### Adjustment of the maximum zone-centre phonon frequency without LO shift of GeN2 (Pa-3) by pressure

At which pressure does the maximum zone-centre phonon frequency without LO shift of GeN2 (Pa-3) come to 1058.97 cm⁻¹, to within 3.00 cm⁻¹? Calculations with PBEsol in VASP are used to answer this. Calculations are available only at the following settings: 0, 5, 10, 15 and 20 GPa.

The initial setting is 0 GPa, and the corresponding result is 992.79 cm⁻¹. At the extreme setting used first, the value was too low. This leaves only the settings on one side to be tried. The run at 5 GPa gives 1011.13 cm⁻¹. Linear estimation from the two latest results suggests a setting of about 18.0 GPa. The nearest one available, 20 GPa, returns 1060.65 cm⁻¹. The result is within the tolerance, so no further run is needed. In total, three runs were made.

For reference, all runs are summarised below in chronological order.

<table>
<tr><th>pressure (GPa)</th><th>max. phonon at Γ, no LO shift (cm⁻¹)</th></tr>
<tr><td>0</td><td>992.79</td></tr>
<tr><td>5</td><td>1011.13</td></tr>
<tr><td>20</td><td>1060.65</td></tr>
</table>